I wanted to find the pressure at which Nb5CN4 (R-3m) had a lattice parameter a of 3.093 Å, to within 0.001 Å, and ran LDA calculations in SIESTA to find it. I was limited to runs at 0, 3, 6 and 9 GPa, so no intermediate settings were tried.

The starting point was 0 GPa, and the run there gave 3.102 Å. Since pressure usually shortens the lattice parameters and the current value was too high, the next run went to 3 GPa. That run gave 3.093 Å. Since that was close enough to 3.093 Å, no further runs were needed.